### VPbO3 (P4mm): the volume per atom as a function of the biaxial strain in the (110) plane

At which biaxial strain in the (110) plane does the volume per atom of VPbO3 (P4mm) reach 13.844 Å³, within 0.030 Å³? Calculations with r2SCAN in VASP are used to find out. Results can be obtained at -0.8, 0, +0.8 and +1.6 %, but not at intermediate settings.

The search begins at +1.6 %, which gives 14.035 Å³. So far the result is too high. It is known that stretching a crystal usually gives it more volume. The search therefore moves to 0 %, which gives 13.668 Å³.

The last two runs, joined by a straight line, meet the target near +0.77 %. Of the available settings, +0.8 % is closest. It gives 13.851 Å³. This meets the tolerance. The search is complete.